The question addressed by these SevenNet-0 calculations in SevenNet is at which share of Ga replaced by Al the lattice parameter a of Ga4As3N (I-42m) equals 5.48 Å, within a tolerance of 0.01 Å. Only the settings 0, 25, 50, 75 and 100 % were available for the runs.

The first run, at 50 %, gives 5.42 Å.

This is too low, and a single run does not show which direction to go, so a second run is made at 0 %. It gives 5.48 Å.

That value is close enough to the target of 5.48 Å, and no further runs are needed.